Target: an effective hole mass of 4.27 mₑ, within 0.09 mₑ. Candidates: 11 crystals of four elements. Each is calculated in turn with BLYP, using SIESTA. Structures had been relaxed with PBE before these calculations.

Table: band gap for each candidate, from earlier calculations.

| candidate | band gap (eV) |
|---|---|
| Sn2BiSbO7 (Imma) | 2.2 |
| ScIn2BN4 (Pm) | 1.0 |
| Al2Ga3AsP4 (R3m) | 1.4 |
| AlGaIn2N4 (Cm) | 0.9 |
| ScGaIn3N5 (R3m) | 0.4 |
| Sn4Bi3SbO14 (R-3m) | 2.4 |
| Ga2InAsP2 (Imm2) | 0.5 |
| Zn2Cd3HgTe6 (P3m1) | 0.3 |
| Mg14SiGeN12 (I222) | 1.7 |
| Al2GeSnO6 (R3) | 1.2 |
| CdPbSeS (R3m) | 1.3 |

For crystals of four elements, a larger band gap has mostly gone with a larger effective hole mass in earlier results, and the choice follows this.

Ga2InAsP2 is calculated first and gives 0.10 mₑ. Too low, so next a crystal with a larger band gap: Sn4Bi3SbO14, at 2.4 eV. It gives 4.26 mₑ. Sn4Bi3SbO14 meets the target of 4.27 mₑ with 4.26 mₑ, after two runs.